Which of 10 crystals of space group P-3m1 that contain rhodium has a density of 17.382 g/cm³, within 0.500 g/cm³? Candidates are calculated one after another with PBEsol in GPAW 26.7.0. The candidates are listed with their known mean atomic mass.

| candidate | mean atomic mass (u) |
|---|---|
| Rh3Si2 | 73.0 |
| Cs4CuRhC4 | 74.6 |
| PtRh | 149.0 |
| RhRu2 | 101.7 |
| RhRu | 102.0 |
| CuRh | 83.2 |
| Cs4AuRhC4 | 88.0 |
| RhIr | 147.6 |
| Cs4AgRhC4 | 79.0 |
| Rh3Mo2 | 100.1 |

In choosing among the candidates, use is made of the observation that, for crystals of space group P-3m1 that contain rhodium, a higher mean atomic mass mostly goes with a higher density.

1. The first candidate is Cs4AuRhC4, with a density of 5.064 g/cm³.
2. Since the value is too low, PtRh is calculated next for its higher mean atomic mass of 149.0 u. The result is 17.130 g/cm³.

This crystal is therefore the one that was sought, and the search ends.